## Selecting crystals of four elements by their band gap

We looked for a band gap of 0.81 eV, within 0.10 eV, among 11 crystals of four elements. One candidate at a time was calculated with rSCAN in GPAW. The crystal structures had been relaxed beforehand with a different method, PBEsol.

The candidates and their known mean atomic mass are listed below.

| candidate | structure | mean atomic mass (u) |
|---|---|---|
| Cs2BaSnI6 | P4/m | 128 |
| HfSi2SnO8 | I-4m2 | 40 |
| AlGaCu2Se4 | I-4 | 67 |
| TiSiCO6 | P2 | 20 |
| ZnSiAsP | P3m1 | 50 |
| MgZnCdO3 | P3m1 | 42 |
| BeCdSeS | P3m1 | 58 |
| CaHfAg2Sn4 | P4/mmm | 114 |
| Cs2InAgCl6 | Fm-3m | 70 |
| Al2GaInP4 | P-42m | 45 |
| Ni2PdPtGe4 | Pm | 89 |

Earlier results for crystals of four elements show that those with a higher mean atomic mass mostly have a smaller band gap. This trend guides the choice of candidates.

The first calculation, for BeCdSeS, gave 2.40 eV. The value was too high. The next candidate, Ni2PdPtGe4, has a higher mean atomic mass of 89 u, and it gave 0.00 eV. Drawing a straight line through the last two results gives a mean atomic mass of about 79 u for the target. We chose Cs2InAgCl6, at 70 u, and obtained 1.41 eV. After three runs, no candidate met the search criterion. The values obtained, together with the selection rule, place the mean atomic mass of the sought crystal between 70 u and 89 u. No remaining untested crystal has a mean atomic mass in that range. The nearest value, 1.41 eV, was obtained for Cs2InAgCl6.